### Matching a target maximum zone-centre phonon frequency without LO shift within crystals of two elements

We calculate the maximum zone-centre phonon frequency without LO shift of 11 crystals of two elements one by one with r2SCAN+D3(BJ) in VASP until one reaches 579 cm⁻¹ within 20 cm⁻¹. The table shows the volume per atom of every candidate, taken from earlier calculations.

```
candidate	volume per atom (Å³)
SnS2 (Ibam)	29.017
SnI4 (P-43m)	46.633
PdO2 (CdI2 type)	11.229
GaTe (C2/m)	30.411
SiSe2 (CdI2 type)	21.475
SiS2 (CdI2 type)	18.049
SiTe2 (CdI2 type)	27.765
InSb (zinc blende)	34.671
CsCl (rock salt)	42.013
SiO2 (CdI2 type)	9.307
ZrTe2 (R-3m)	31.215
```

The search relies on earlier results for crystals of two elements, in which a larger volume per atom mostly comes with a lower maximum zone-centre phonon frequency without LO shift.

The search begins with SnS2. Its maximum zone-centre phonon frequency without LO shift is 402 cm⁻¹. The last value lies below the target, so the next candidate needs a smaller volume per atom. We choose SiS2 (18.049 Å³), which gives 579 cm⁻¹. This crystal is the one the search looks for, so it ends here.